Finding the pressure at which Pd (fcc) reaches a target product of resistivity and mean free path

To locate the pressure at which Pd (fcc) attains a product of resistivity and mean free path of 4.45 ×10⁻¹⁶ Ω m² within 0.01 ×10⁻¹⁶ Ω m², we performed r2SCAN calculations in the unnamed code at several settings. The setup permits computations at 0, 2, 4, 6 and 8 GPa, and no further settings are included in the series.

We begin at 0 GPa, where the calculation yields 4.50 ×10⁻¹⁶ Ω m². The extreme setting used in the first run produced a value that was too high, which leaves only one side of the range open. The run with 2 GPa follows and gives 4.44 ×10⁻¹⁶ Ω m². That is close enough to the target, so the search stops at this point, having taken two runs.